The aim is to find which of 10 crystals that contain aluminium has a density of 12.78 g/cm³ to within 0.30 g/cm³. Candidates are taken one at a time and calculated with MACE-MPA-0 in MACE.

Each candidate's mean atomic mass is already available and is shown in the table.

| candidate | structure | mean atomic mass (u) |
|---|---|---|
| Al2GaBN4 | P3m1 | 23.82 |
| AlGa2In3As6 | Cm | 80.03 |
| ZrMn4Al8 | I4/mmm | 40.53 |
| GaAlP2 | R3m | 39.66 |
| Hf4AlN3 | P6_3/mmc | 97.87 |
| Al7Ga | Cmmm | 32.32 |
| AlSbAsN | P3m1 | 59.42 |
| Al6Ni5Cu | Cmmm | 43.24 |
| Al3CuPt4 | P3m1 | 115.60 |
| Al2Ga2P3N | Cm | 37.54 |

Earlier results for crystals that contain aluminium show that those with a higher mean atomic mass mostly also have a higher density. We used this to guide the choice of candidates.

The search begins with ZrMn4Al8. Its density is 4.64 g/cm³.

The result is below the target. We therefore pick Hf4AlN3, whose mean atomic mass is higher at 97.87 u, and obtain 11.91 g/cm³.

The next candidate is chosen with a straight line through the last two results, which meets the target at a mean atomic mass of about 104.73 u. This is closest to Al3CuPt4 (115.60 u), which gives 12.92 g/cm³.

This crystal is the one the search was after. Finding it took three runs in total.